At what pressure is the density of FeCoAgPb (F-43m) equal to 11.3 g/cm³, within 0.1 g/cm³? We answer with PBE runs in GPAW. Only the settings 0, 3, 6 and 12 GPa can be used for runs.

Run 1, at 0 GPa, gives 10.7 g/cm³. The value is too low. We know that pressure raises the density, so 6 GPa is the setting to try, and it yields 11.3 g/cm³. Within tolerance at 6 GPa, with 11.3 g/cm³. Total: two runs.